For LaCuTeS (P2_1/c), we seek the biaxial strain in the (010) plane that yields a volume per atom of 23.03 Å³ to within 0.04 Å³, by means of PBEsol calculations in VASP. Runs are available exclusively at -1.5, -0.75, 0, +0.75 and +1.5 %, and no intermediate settings were examined.

A first run is performed at 0 % and gives 22.60 Å³. The present value is too low. Because stretching a crystal usually gives it more volume, the appropriate next setting is +0.75 %, and this yields 22.83 Å³. A linear estimate from the two latest runs gives approximately +1.40 %. Running at the nearest available setting, +1.5 %, yields 23.05 Å³. The result agrees with 23.03 Å³ to within the tolerance, so the search ends here, after three runs in total.